At which biaxial strain in the (010) plane does the mean nearest-neighbour distance of Ga3InO6 (Cm) reach 1.8975 Å, within 0.0006 Å? We answer this with PET-OMat-S calculations in UPET. The available settings are -0.5, 0, +0.5 and +1 %. No other settings can be run.

At 0 %, the first run gives 1.8995 Å.
The value so far is too high. Since stretching a crystal usually moves its atoms apart, the next setting is -0.5 %. It gives 1.8964 Å.
The results for -0.5 % and 0 % lie on either side of 1.8975 Å. The two settings are neighbours, and both results miss the tolerance. -0.5 % is the closest, with 1.8964 Å. A straight line between the results reaches the target at roughly -0.32 %.